Finding a match for a given maximum instantaneous d-shell moment in crystals that contain cobalt

Which of these 12 crystals that contain cobalt has a maximum instantaneous d-shell moment of 2.918 μB, within 0.060 μB? We calculate the maximum instantaneous d-shell moment one candidate at a time, using PBEsol+DMFT in w2dynamics 1.1.5 on the bands of Quantum ESPRESSO 7.5. Geometry relaxation was done with a different method, r2SCAN, before these calculations. The DMFT results are for the paramagnetic state at 600 K. Earlier runs already give the maximum lasting d-shell moment for all candidates. See the table.

```
candidate,structure,max. lasting moment of a d shell (μB)
Al3CoNi2,P-3m1,0.31
Ga2Co3GeSn,C2/c,0.28
SrCo3O4,P4/mmm,2.87
Ti2Co3Pt3,R-3m,0.49
Ti2Co3PtIr2,C2/m,0.43
CoSi,Pnma,0.19
CoS,NiAs type,0.28
FeCoRuGe,F-43m,2.65
CoPtSi,half-Heusler,0.17
Co3Si,P6_3/mmc,0.27
CoPt4,I4/m,1.67
Al7Co4NiPt2,Pm,0.38
```

The choice follows a trend seen in earlier results. For crystals that contain cobalt, those with a larger maximum lasting d-shell moment mostly have a larger maximum instantaneous d-shell moment. The first run is on CoPt4. It gives 1.932 μB. Too low. Next is a crystal with a larger maximum lasting d-shell moment: SrCo3O4, at 2.87 μB. It gives 2.899 μB. This is the crystal that was looked for. The search ends after two runs.